At which biaxial strain in the (001) plane does the mean nearest-neighbour distance of MgSiN2 (I-42d) come to 1.8298 Å, within 0.0007 Å? We answer this with r2SCAN calculations in VASP. Calculations are available only at -3.6, -2.4, -1.2 and 0 %.

We begin at 0 %, which gives 1.8348 Å.

The value so far is too high. Since stretching a crystal usually moves its atoms apart, the next run used -1.2 %, which gave 1.8301 Å.

The result meets the target of 1.8298 Å within the tolerance, ending the search after two runs.